# Mean nearest-neighbour distance of Sr2TiNbO6 (P4/mmm) as a function of biaxial strain in the (001) plane

At which biaxial strain in the (001) plane does the mean nearest-neighbour distance of Sr2TiNbO6 (P4/mmm) reach 2.1446 Å, to within 0.0020 Å? Calculations with PET-OMAD-S in UPET answer this. Calculations are limited to 0, +1.5, +3 and +4.5 %.

First run at 0 %: the result is 2.1208 Å. +3 % is tried next because the value so far is too low and stretching a crystal usually moves its atoms apart. The result is 2.1398 Å. Still short of the target, so the search continues in the same direction to +4.5 %, giving 2.1499 Å. Closest result: +3 %, at 2.1398 Å. It is still outside the tolerance. The target of 2.1446 Å falls between the results for the neighbouring settings +3 % and +4.5 %, and a straight line between them reaches it at about +3.7 %. No setting fits.